Using SevenNet-l3i5 in SevenNet 0.13.0, runs at several settings of the strain along [001] under uniaxial stress are made until the mean nearest-neighbour distance of Fe2Ni8PdPt (Pm) lies within 0.002 Å of 2.449 Å. The available settings are limited to -4.5, -3, -1.5 and 0 %.

At 0 %, the first run yields 2.465 Å.

It is known that stretching a crystal usually moves its atoms apart. With the value so far too high, the search moves to -1.5 %, which yields 2.449 Å. This meets the target of 2.449 Å within the tolerance, and no further runs are needed.